Using PET-OMat-S in UPET 0.3.1, the biaxial strain in the (10-10) plane is varied until the density of ZnCdTeSe (R3m) lies within 0.01 g/cm³ of 5.44 g/cm³. Only the settings -3.6, -2.4, -1.2 and 0 % were available for the runs.

Starting at -2.4 %, the calculation gives 5.53 g/cm³. It is known that stretching a crystal usually lowers its density. With the current value too high, this points to -1.2 %, and the result there is 5.45 g/cm³. This is within the tolerance, and the search ends after two runs.